# Matching a target density in WMo (Amm2) through the strain along [010] under uniaxial stress

Which strain along [010] under uniaxial stress brings the density of WMo (Amm2) to 14.62 g/cm³, give or take 0.01 g/cm³? The calculations below, done with EAM in LAMMPS, settle it. The available runs are at -1.5, -0.75, 0, +0.75 and +1.5 %, and computing at any other setting was not possible.

At 0 %, the first calculation comes out at 14.67 g/cm³. Here the physics helps: stretching a crystal usually lowers its density. With the current value too high, the search moves to +0.75 %, giving 14.62 g/cm³. That matches 14.62 g/cm³ within tolerance, so the search is done.